The target is a bulk modulus of 100.46 GPa, within 7.00 GPa. The candidates are 17 crystals of four elements. Each is calculated in turn with LDA in SIESTA 5.4.2.

Earlier calculations give the volume per atom of each candidate. The table lists these values.

| candidate | volume per atom (Å³) |
|---|---|
| In4As2PN (Cm) | 23.60 |
| Li6IBrCl4 (Cmmm) | 17.98 |
| Mg2ZnAsP (P3m1) | 18.58 |
| LiAl2AgSe4 (I-4) | 23.01 |
| Cd4TeSeS2 (I-42m) | 27.00 |
| Sr2VAlO6 (Fm-3m) | 10.60 |
| PtSnSe2S2 (P2/m) | 21.33 |
| InSb2BrO4 (P4/mmm) | 15.33 |
| InCdBiTe (R3m) | 34.81 |
| LiMgPtSn (F-43m) | 16.25 |
| Sn4Te2SeS (Pm) | 27.61 |
| AlGa2InO6 (R3) | 9.95 |
| MgSnSeC (R3m) | 21.46 |
| HfMnIrGe (F-43m) | 14.12 |
| ZrMoCN (R3m) | 10.94 |
| Ba2BiAsO6 (Fm-3m) | 14.22 |
| Zn5Hg2TeS6 (R3m) | 21.74 |

Earlier results for crystals of four elements show a pattern. Those with a larger volume per atom mostly have a lower bulk modulus. This guides the choice.

The first candidate is HfMnIrGe. Its bulk modulus comes out as 226.32 GPa. The value is too high. We choose In4As2PN, whose volume per atom is larger, at 23.60 Å³. It returns 70.35 GPa. The last two results define a straight line. It reaches the target at a volume per atom of roughly 21.77 Å³. The nearest candidate left is Zn5Hg2TeS6, at 21.74 Å³, which gives 73.11 GPa. The value is too low. We choose Mg2ZnAsP, whose volume per atom is smaller, at 18.58 Å³. It returns 69.77 GPa. The value for Mg2ZnAsP moved further from the target. The tendency with volume per atom does not hold here. The search proceeds. Since the value is too low, the next candidate should have a smaller volume per atom. We take LiMgPtSn, with 16.25 Å³, which gives 103.97 GPa. That is the crystal we wanted. The search took five runs.